Strain along [111] under uniaxial stress as a means of setting the transverse strain of BaZrO3 (cubic perovskite)

For BaZrO3 (cubic perovskite), we seek the strain along [111] under uniaxial stress that brings the transverse strain to -0.113 %, allowing a deviation of 0.030 %. The values come from Quantum ESPRESSO calculations with PBE. Calculations are available at -1, -0.5, +0.5 and +1 % and at no other settings.

The search opens with a run at -0.5 %, which gives 0.132 %.

The value so far is too high. Since a crystal that is stretched in one direction usually shrinks across it, the next setting is +1 %, which gives -0.261 %.

A linear estimate from the last two results puts the target near +0.44 %. The closest setting that can be used is +0.5 %, where the result is -0.131 %.

Since this falls within the tolerance, the search is complete.